At which share of W replaced by Mo does the lattice parameter b of W2SeS3 (single layer) come to 11.201 Å, within 0.010 Å? We answer this with GFN1-xTB calculations in tblite. Calculations are only available at the following settings: 0, 25, 50, 75 and 100 %.

Our first run is at 25 % and gives 11.225 Å. This is above the target, and one point is not enough to show which way to move. A second run at 75 % gives 11.350 Å. We moved away from the target with that step, so we turn around and try 0 %. The result there is 11.165 Å. No available setting meets the target. The neighbouring settings 0 % and 25 % bracket 11.201 Å, yet both miss the tolerance. Of the two, 25 % comes closest at 11.225 Å, and linear interpolation puts the target at about 15 %.